Locating the pressure at which CaCO3 (R-3c) attains a prescribed maximum zone-centre phonon frequency without LO shift

Calculations with PBEsol in VASP 6.6.1 are used to determine the pressure at which CaCO3 (R-3c) attains a maximum zone-centre phonon frequency without LO shift of 1458 cm⁻¹, to within 5 cm⁻¹. It should be kept in mind that the available settings are restricted to 0, 5, 10 and 20 GPa, and no calculation can be performed between or beyond them.

The search opens with a run at 0 GPa, which gives 1432 cm⁻¹. The search began at an end of the available settings, where the result proved too low. With every remaining option on the opposite side, the natural next step was 5 GPa, and it produced 1461 cm⁻¹. That is close enough to 1458 cm⁻¹, so no further run is needed.